We seek the pressure at which NiAs (NiAs type) has a volume per atom of 13.65 Å³, within 0.04 Å³. The answer comes from PBEsol calculations in VASP. The available settings are 0, 2.5, 5, 7.5 and 10 GPa. No others can be used.

We start at 0 GPa. The result is 13.89 Å³.

The current result is too high. Because pressure lowers the volume per atom, the search turned to 2.5 GPa, which gave 13.67 Å³.

The result lies within the tolerance. No further runs are needed.